MnAu2 (I4/mmm): reaching a target net spin moment per atom by varying the thickness of a film with (110) faces

This search concerns MnAu2 (I4/mmm). We want its net spin moment per atom to come to 1.411 μB, within 0.005 μB, by choosing the thickness of a film with (110) faces. Each setting is calculated with PBEsol in Quantum ESPRESSO 7.5. Only a fixed set of settings is available. These are 4.7, 7.1, 9.4 and 11.8 Å.

A first run at 4.7 Å gives 1.473 μB. The first run used the setting at one end of the range, and its result was too high. Only settings on one side of it are left. The next run uses 7.1 Å. It gives 1.410 μB. The result agrees with 1.411 μB within the tolerance. The search ends after two runs.